The aim is to find the biaxial strain in the (100) plane that brings the strain normal to the plane of Zn5TeSe4 (I-4m2) to 1.89 %, within 0.20 %. We answer this with SevenNet-0 in SevenNet. The available settings are limited to -2, -1, +1 and +2 %.

The first run, at +2 %, gives -1.67 %. So far the result is too low. From physics, a crystal that is stretched in a plane usually gets thinner across it. This points to +1 %, and the run gives -0.86 %. The last two runs define a straight line that meets the target at about -2.4 %. We therefore calculate at -2 %, the nearest option, which gives 1.88 %. The search therefore ends after three runs, since the result falls within the tolerance.

The next table records the complete sequence of runs described in this section, in the order in which we made them.

```
strain (%)  normal strain (%)
2                       -1.67
1                       -0.86
-2                       1.88
```